Which of 13 crystals that contain hafnium has an elastic constant C33 of 495 GPa within 10 GPa? Elastic constant C33 is calculated one candidate at a time with PET-OMat-S in UPET 0.3.1. Below are the formation energies of all candidates, as calculated earlier.

```
candidate   structure  formation energy (eV/atom)
HfTiV2C2N2     P4/mmm                     -0.9658
HfNbCrN3         I4mm                     -1.0581
LiHf2          I4/mmm                      0.1437
Hf2Ti4C5         R-3m                     -0.7035
Hf2NbCN2         I4mm                     -1.3117
HfNbAlC         P-3m1                     -0.6258
HfVSi2           R-3m                     -0.3397
LaHfN2         P4/mmm                     -1.2770
Hf5S4            I4/m                     -1.1100
HfFe2MoSb2        R3m                     -0.2488
ZrHfC2         P4/mmm                     -0.9576
ZrHfIn6          I4mm                     -0.1510
ZrHfAlN3         P3m1                     -1.5243
```

For crystals that contain hafnium, earlier results link a higher formation energy mostly to a lower elastic constant C33. The choice of candidates follows this. Candidate 1 is Hf2Ti4C5, with an elastic constant C33 of 280 GPa. Since the target is undershot, the next candidate is Hf2NbCN2, whose formation energy is lower at -1.3117 eV/atom, and it returns 492 GPa. Match found after two runs: this crystal meets 495 GPa within tolerance.